On the choice of strain along [0001] under uniaxial stress that gives GaAlP2 (P3m1) a desired mean nearest-neighbour distance

The question here is at which strain along [0001] under uniaxial stress the mean nearest-neighbour distance of GaAlP2 (P3m1) reaches 2.3642 Å, within 0.0009 Å, and calculations with PBEsol in VASP 6.6.1 are used to answer it. Runs are possible at no settings other than -2, -1, 0, +1 and +2 %, so the question can be answered only to within the spacing of this set.

The search opens with a run at -1 %, which gives 2.3545 Å. It is known that stretching a crystal usually moves its atoms apart. With the current value too low, this fixes the side on which the search must continue, and the run with +1 % returned 2.3615 Å.

On a linear estimate based on the last two runs the target lies at roughly +1.8 %. Of the settings available, +2 % comes closest, and there the result is 2.3639 Å. This meets the target 2.3642 Å within the tolerance, which concludes the search after three runs.